This entry searches for the share of Sb replaced by As at which BaMg2Sb2 (P-3m1) has a longitudinal speed of sound of 4.192 km/s, within 0.040 km/s. All runs use PET-OMAD-S in UPET. Runs are available only at 0, 25, 50, 75 and 100 %.

Starting at 25 % gives 4.030 km/s. The value is below the target. With one run the direction is not known, so the second run is at 0 %. Result: 3.903 km/s.

A straight line through the last two runs reaches the target at about 57 %. The nearest setting available is 50 %. It gives 4.211 km/s. This is within the tolerance. The search ends.